We search 9 films that contain oxygen for an electron affinity of 4.788 eV, allowing 0.100 eV. The candidates are calculated one after another with LDA, using GPAW. The table below lists the band gap of every candidate, taken from earlier calculations.

```
candidate         crystal structure                     film  band gap (eV)
MgZn2CdO4(11-20)               P3m1                    6.5 Å          1.452
CaZrO3(11-20)                  P3m1                    5.3 Å          3.462
AlInO3(11-20)                   R3c                    5.1 Å          1.708
Na4Br2O(001)                 I4/mmm                   21.8 Å          2.127
ZrO2(110)                  I4_1/amd                    4.2 Å          2.734
MgO(001)                  rock salt                    6.2 Å          3.637
Sc2Si2O7(110)                  C2/m                   10.1 Å          4.272
TiO2(001)                  I4_1/amd                    9.5 Å          1.448
BaSnPbO4(001)                     –  13 Å, Pb at the surface          2.397
```

In films that contain oxygen, as earlier results show, the electron affinity is mostly smaller where the band gap is larger. This points to which candidate to take. The first candidate is Sc2Si2O7(110), with an electron affinity of 3.255 eV. The value falls short of the target, which points to a crystal with a smaller band gap. ZrO2(110) has 2.734 eV, and its calculation gives 2.795 eV. This runs against the rule of thumb: ZrO2(110) takes us further from the target. Other factors besides the band gap play a part, so the search goes on. Since the value is too low, we choose MgZn2CdO4(11-20), whose band gap is smaller, at 1.452 eV. Its result is 4.727 eV. Since this result lies within the tolerance, this crystal is the one sought.